At which biaxial strain in the (001) plane the density of MnGaCu2Se4 (I-4) reaches 5.305 g/cm³, within 0.005 g/cm³, is determined below by a series of PET-OMat-S calculations in UPET. The available runs are restricted to the settings -1.6, -0.8, 0, +0.8 and +1.6 %.

A first calculation at 0 % gives 5.252 g/cm³.

It is known that stretching a crystal usually lowers its density. With the present value too low, the appropriate next setting is -1.6 %, and it gives 5.306 g/cm³.

The result agrees with the target of 5.305 g/cm³ within the tolerance, so no further run is needed.